### Finding the strain along [001] under uniaxial stress at which Li6BrClO2 (P4/mmm) reaches a target minimum direct gap

To find the strain along [001] under uniaxial stress that brings the minimum direct gap of Li6BrClO2 (P4/mmm) to 4.52 eV (tolerance 0.01 eV), we ran a series of PBE calculations in VASP 6.6.1. Only the settings 0, +1.2, +2.4 and +3.6 % are accessible in the present set of runs.

The first run, at 0 %, gives 4.61 eV. +1.2 % was tried next, because the first run, made at the end of the range of settings, gave a value that was too high and left candidates on one side only. It gave 4.57 eV. A straight line through the last two runs reaches the target at about +2.7 %. The nearest available setting, +2.4 %, gives 4.51 eV. This lies within the tolerance, and the search for 4.52 eV ended after three runs.